For CsPbBr3 (cubic perovskite), the strain along [110] under uniaxial stress is sought that yields a transverse strain of 1.134 %, with a tolerance of 0.100 %. Answers are obtained from PBEsol calculations carried out with VASP. The available runs are restricted to settings of -3, -1.5, +1.5 and +3 %.

We begin at +3 %, which gives -1.131 %. The value obtained so far is too low. Since a crystal that is stretched in one direction usually shrinks across it, the next run used +1.5 %, which gave -0.572 %.

A straight line through the last two runs reaches the target at approximately -3.1 %. The nearest available setting, -3 %, gives 1.183 %. This falls within the tolerance, and the search is accordingly concluded.